# A crystal with the wanted ionisation energy among films that contain selenium

The task is to find, among 10 films that contain selenium, one with an ionisation energy of 5.13 eV within 0.04 eV. The ionisation energy is calculated with PBEsol in SIESTA, candidate by candidate. All calculations use structures relaxed with r2SCAN. Known band gap of the candidates, from earlier calculations:

```
candidate         crystal structure   film  band gap (eV)
ZrSeO(100)                   P4/nmm  7.3 Å            1.2
Lu2Se3(010)                    Immm  8.3 Å            1.4
Cu2GeSe3(100)                  Imm2  4.0 Å            0.8
Sn3TeSeS(11-20)                P3m1  4.2 Å            1.1
Cd4Te2SeS(11-20)                R3m  6.6 Å            1.6
MgZn4SeS4(11-20)                R3m  7.7 Å            2.7
MgPbSeS(11-20)                P-6m2  3.9 Å            2.0
InAgSe2(110)                  I-42d  6.6 Å            1.5
Cd5SeS4(11-20)                  R3m  6.2 Å            1.9
ZrHfSe4(010)                 P2_1/m  5.9 Å            0.6
```

Earlier results for films that contain selenium show that those with a larger band gap mostly have a higher ionisation energy. This guides the choice. The first candidate is Cu2GeSe3(100), with an ionisation energy of 4.88 eV. Too low. We move to a larger band gap and take ZrSeO(100) (1.2 eV), which gives 5.13 eV. This crystal is therefore the one looked for. Search complete after two runs.